Among 13 films with (0001) faces, we look for one with a work function of 3.21 eV within 0.07 eV, calculating candidates one at a time with PBE in CP2K. Previously calculated mean nearest-neighbour distances of the candidates are given in the table below.

\begin{tabular}{lrrr}
\hline
candidate & crystal structure & film & mean nearest-neighbour distance (Å) \\
\hline
Te5Se2(0001) & – & 14 Å, Se at the surface & 2.695 \\
Cu3Sn(0001) & – & 8 Å, Sn at the surface & 2.654 \\
Sc3Cd(0001) & P6\_3/mmc & 13.0 Å & 3.130 \\
LiAg(0001) & – & 10 Å, Ag at the surface & 2.725 \\
TaSiGe(0001) & P3\_212 & 11.1 Å & 2.593 \\
Li5Sn2(0001) & R-3m & 13.2 Å & 2.835 \\
Li(0001) & – & 10 Å, Li at the surface & 3.002 \\
Ti3In(0001) & P6\_3/mmc & 4.7 Å & 2.733 \\
TaSi2(0001) & – & 9 Å, Si at the surface & 2.596 \\
MoSi2(0001) & P6\_222 & 13.1 Å & 2.511 \\
Lu(0001) & hcp & 16.1 Å & 3.412 \\
LiAg2(0001) & P-3m1 & 13.6 Å & 2.754 \\
Rh(0001) & hcp & 17.5 Å & 2.694 \\
\hline
\end{tabular}

Earlier results for films with (0001) faces show that those with a larger mean nearest-neighbour distance mostly have a smaller work function, which guides the choice. The search begins with MoSi2(0001), with a work function of 4.18 eV. This is too high, so a crystal with a larger mean nearest-neighbour distance follows: Li5Sn2(0001) (2.835 Å), which gives 3.41 eV. From the last two results, a straight line suggests a mean nearest-neighbour distance of about 2.919 Å. Li(0001), with 3.002 Å, is nearest among the rest and gives 3.55 eV. Contrary to the rule of thumb, the result moved away from the target with Li(0001). Factors other than the mean nearest-neighbour distance play a role, and we go on. A larger mean nearest-neighbour distance should lower the result, so Sc3Cd(0001) (3.130 Å) is calculated next, giving 3.64 eV. Against the rule of thumb, Sc3Cd(0001) moved the result away from the target. The mean nearest-neighbour distance is evidently not the only factor, and the search goes on. Since the result is too high, we turn to a larger mean nearest-neighbour distance and take Lu(0001) (3.412 Å). It gives 3.22 eV. This is the crystal sought, and the search ends.